Which of 10 crystals that contain tin has a bulk modulus of 237.3 GPa, within 4.0 GPa? The bulk modulus is calculated with SevenNet-0 in SevenNet 0.13.0, one candidate at a time.

Values of volume per atom from prior calculations are available for all candidates:

| candidate | structure | volume per atom (Å³) |
|---|---|---|
| Cu3AuSn4 | P2/m | 20.4 |
| Fe3Sn | Cu3Au type | 13.9 |
| Ti5SnC6 | C2/m | 10.8 |
| HfSnSO2 | P4/mmm | 17.1 |
| Si2Ge2Sn | Cm | 24.3 |
| Ni3Sn2Bi2 | Cm | 19.8 |
| SiGe8Sn | Cm | 24.5 |
| SrCaPd8Sn4 | I422 | 20.5 |
| SrMoSnO6 | P312 | 15.0 |
| Mg3Si2Ge2SnN8 | P1 | 12.2 |

For crystals that contain tin, previous results indicate that the bulk modulus is mostly lower where the volume per atom is larger. Candidates are chosen accordingly. First, Si2Ge2Sn is calculated, giving 56.6 GPa. The value lies below the target. The next candidate has a smaller volume per atom: Ti5SnC6, at 10.8 Å³, which gives 235.1 GPa. This matches the target of 237.3 GPa within the tolerance, so the search is complete.